Target density of CaCuSO (Pmmm): scan over pressure

The task was to find the pressure at which the density of CaCuSO (Pmmm) reached 4.64 g/cm³, within 0.04 g/cm³. This was answered with calculations using MACE-MPA-0 in MACE. Calculations were possible only at 0, 5, 10, 15 and 20 GPa, so the search was restricted to these settings.

The first run, at 0 GPa, gave 3.77 g/cm³. The next setting followed from physics: pressure raises the density. As the value was too low, we ran 10 GPa, which gave 4.24 g/cm³. A linear estimate from the last two runs put the target at about 18.5 GPa, so we ran at 20 GPa, the closest setting available. It gave 4.64 g/cm³. This was close enough to the target, and we stopped the search at that point.